**Selecting from crystals of space group I-42d by band gap**

The aim is to find, among 13 crystals of space group I-42d, one with a band gap of 2.234 eV (tolerance 0.100 eV). Candidates are calculated one by one using HSE06 in VASP 6.6.1. All structures were relaxed with r2SCAN in an earlier step, and were not relaxed again for these calculations.

The table below gives the known mean atomic mass for every candidate.

\begin{tabular}{lr}
\hline
candidate & mean atomic mass (u) \\
\hline
AlCuS2 & 39 \\
TlCuSe2 & 106 \\
Zn2SeS & 60 \\
CuBiS2 & 84 \\
GeS2 & 46 \\
SiO2 & 20 \\
CdGeN2 & 53 \\
GePbP2 & 85 \\
AlCuSe2 & 62 \\
MgSiP2 & 29 \\
AlCuTe2 & 86 \\
CdSiP2 & 51 \\
NaGaS2 & 39 \\
\hline
\end{tabular}

Among crystals of space group I-42d, a higher mean atomic mass has mostly gone with a smaller band gap in earlier results. The search used this as a guide. The search begins with NaGaS2, whose band gap comes out at 3.829 eV. To bring the value down, a candidate with a higher mean atomic mass is needed. Zn2SeS, whose mean atomic mass is 60 u, gives 2.851 eV. As the result exceeds the target, the next candidate has a higher mean atomic mass. CuBiS2 (84 u) yields 0.717 eV. Draw a straight line through the last two results. It reaches the target near a mean atomic mass of 67 u. The closest remaining candidate is AlCuSe2 (62 u), and it gives 2.298 eV. As this is close enough to the target of 2.234 eV, no further crystals were examined.